We want the biaxial strain in the (001) plane at which the volume per atom of HfWO5 (Pm) comes to 13.64 Å³, give or take 0.03 Å³. Calculations with PET-OMat-S in UPET should tell us. The choice is restricted to the settings we can actually run, which are -1, 0, +1 and +2 %.

Starting point: 0 %, which gives 13.27 Å³. So far the result is too low. We know that stretching a crystal usually gives it more volume, so that points to +2 % as the next setting. It gives 13.65 Å³. Good enough: it is inside the tolerance band around 13.64 Å³, so no further runs are needed.